Search among crystals of space group P4/mmm for a given shear modulus

This search looks for a shear modulus of 106.37 GPa, within 3.00 GPa, among 11 crystals of space group P4/mmm. Each candidate is calculated in turn, using PET-MAD-S 1.6 in UPET. Earlier calculations provide the mean nearest-neighbour distance for all candidates, as listed here.

| candidate | mean nearest-neighbour distance (Å) |
|---|---|
| MgZr2Ti | 3.05 |
| SnPbTeS | 3.09 |
| BaSrHf2O6 | 2.23 |
| TiAgRu2 | 2.65 |
| LuAlIn2 | 3.10 |
| GeSnS2 | 2.82 |
| Pt5PbSb | 2.80 |
| Zr2TiIn | 3.07 |
| CrWO6 | 1.83 |
| Rb5ICl4 | 3.36 |
| TiAl2Cu | 2.62 |

In earlier results for crystals of space group P4/mmm, the mean nearest-neighbour distance and the shear modulus mostly move in opposite directions. A larger mean nearest-neighbour distance points to a lower shear modulus. This guides the search.

First candidate: LuAlIn2. Result: 35.36 GPa.

Too low. We pick a candidate with a smaller mean nearest-neighbour distance, BaSrHf2O6 (2.23 Å). The result is 104.81 GPa.

This crystal meets the target of 106.37 GPa. The search ends here.